The task is to find, among 11 crystals that contain lithium, a crystal with a formation energy of −0.5746 eV/atom, within 0.1000 eV/atom. The formation energy is computed for one candidate after another, using PBEsol in SIESTA.

For each candidate, the volume per atom is known from earlier work. We list them here.

| candidate | volume per atom (Å³) |
|---|---|
| Li2AgF4 (Cmmm) | 12.2 |
| Li2AgSbO4 (P-6m2) | 13.1 |
| LiMg2In2Ni3 (P-4m2) | 14.8 |
| LiNiO2 (Fd-3m) | 8.3 |
| Li4AlGa3O8 (C2) | 11.2 |
| KLiF2 (P4/mmm) | 14.9 |
| Li4Sn2SO5 (Cm) | 13.4 |
| Ca4Li7Al (P2/m) | 25.4 |
| CaLiHfNbO6 (F-43m) | 12.8 |
| Li4MgP2 (R-3m) | 19.1 |
| LiInSn (half-Heusler) | 25.3 |

We can use a trend found in earlier results for crystals that contain lithium. In these crystals, the formation energy is mostly higher where the volume per atom is larger. That guides our choice. Step 1: calculate KLiF2. The result is −2.7283 eV/atom. We are below the target. We therefore move to a larger volume per atom. The candidate Ca4Li7Al has 25.4 Å³ and gives −0.0703 eV/atom. The linear estimate gives a volume per atom of 23.4 Å³. The best match left is LiInSn, at 25.3 Å³. The calculation gives −0.2395 eV/atom. The last result lies above the target. We pick Li4MgP2, since its volume per atom of 19.1 Å³ is smaller. Its result is −0.5314 eV/atom. The value matches the target within the tolerance. This crystal is the one sought, found after four runs.